At which shear strain between [001] and [110] does the minimum direct gap of LaAlO3 (cubic perovskite) reach 3.427 eV, within 0.008 eV? Calculations with PBEsol in Elk 10.4.9 answer this. These calculations start from structures relaxed beforehand with PBE. The calculations can be done at 0, +1.12, +2.25 and +3.38 % only.

The search begins at 0 %, with a result of 3.525 eV. The search started from an extreme setting. That run gave a value that was too high. All remaining settings therefore lie on one side. The next choice was +1.12 %, which gave 3.476 eV. By a linear estimate from the last two runs, the target lies near +2.2 %. The closest setting is +2.25 %. Its result is 3.422 eV. This matches the target within the tolerance, so the search ends after three runs.